To find a crystal among 10 crystals of two elements with a minimum direct gap of 2.615 eV (within 0.070 eV), I calculated candidates one at a time using r2SCAN in the unnamed plane-wave code. Structures came from an earlier relaxation with rVV10.

The table lists the known mean atomic mass for each candidate.

\begin{tabular}{lr}
\hline
candidate & mean atomic mass (u) \\
\hline
SnS2 (CdI2 type) & 60.9 \\
SnSe (Pnma) & 98.8 \\
MoO3 (P2\_1/m) & 36.0 \\
GaP (P6\_3/mmc) & 50.3 \\
FeCl3 (R-3) & 40.5 \\
SiC (zinc blende) & 20.0 \\
Sb2Se3 (Pnma) & 96.1 \\
GeSe2 (I-42d) & 76.9 \\
GeTe (wurtzite) & 100.1 \\
CrCl3 (R-3) & 39.6 \\
\hline
\end{tabular}

The choice is guided by a trend seen in earlier results for crystals of two elements: a higher mean atomic mass mostly goes with a smaller minimum direct gap.

Starting with FeCl3, the result is 1.536 eV.

That is too low, so a crystal with a lower mean atomic mass comes next: SiC, whose mean atomic mass is 20.0 u. It gives 5.014 eV.

A straight line through the last two results puts the target at a mean atomic mass of about 34.1 u. Of those left, MoO3 comes nearest (36.0 u), and it gives 3.020 eV.

Based on a straight line through the previous two results, a mean atomic mass of about 39.2 u should do it. That makes CrCl3 (39.6 u) the best choice left, and it gives 2.662 eV.

This crystal matches 2.615 eV within tolerance, which ends the search.